The share of Te replaced by Se required for a target mean nearest-neighbour distance in GeSn3Te4 (R3m)

A series of PBEsol calculations with VASP 6.6.1 was used to identify the share of Te replaced by Se at which the mean nearest-neighbour distance of GeSn3Te4 (R3m) comes to 2.8855 Å, within 0.0090 Å. Calculations are available only at the following settings: 0, 25, 50, 75 and 100 %.

At 0 %, the calculation gives 2.9639 Å. Since the initial calculation was performed at the extreme setting and already exceeded the target, the search could continue in one direction only. The setting 25 % was examined next and yielded 2.8874 Å. This lies within the tolerance of the target value, and the search therefore stops here.